The aim is to find, among 12 crystals of three elements, a crystal whose minimum optical phonon frequency comes to 112.81 cm⁻¹ within 10.00 cm⁻¹. The minimum optical phonon frequency of one candidate at a time is calculated with PBE+D3(BJ) in VASP. Earlier calculations give the mean nearest-neighbour distance of each candidate, and these values are listed in the following table.

| candidate | mean nearest-neighbour distance (Å) |
|---|---|
| BiSbSe3 (R3m) | 2.86 |
| PtSO (R3m) | 2.21 |
| Sb4Te5Se (P2/m) | 3.00 |
| Sb4Te3Se3 (Pmn2_1) | 2.79 |
| LaAlO3 (P3m1) | 2.05 |
| Li2MgO2 (P-3m1) | 1.95 |
| CdGeCl6 (R3) | 2.37 |
| MgGeN2 (P3m1) | 1.88 |
| ReSnS4 (P-6m2) | 2.49 |
| AlBiO3 (R-3) | 1.95 |
| In4Se3S (Cm) | 2.62 |
| Ti2Te3Se (P3m1) | 2.70 |

Among crystals of three elements, earlier results indicate that a larger mean nearest-neighbour distance mostly goes with a lower minimum optical phonon frequency, so the search was steered by the mean nearest-neighbour distance of each candidate. The first candidate is MgGeN2, which gives 154.72 cm⁻¹. Since the value lies above the target, the search moves to a larger mean nearest-neighbour distance and takes LaAlO3 (2.05 Å), which yields 109.84 cm⁻¹. This crystal is the one that was looked for, and the search stopped here.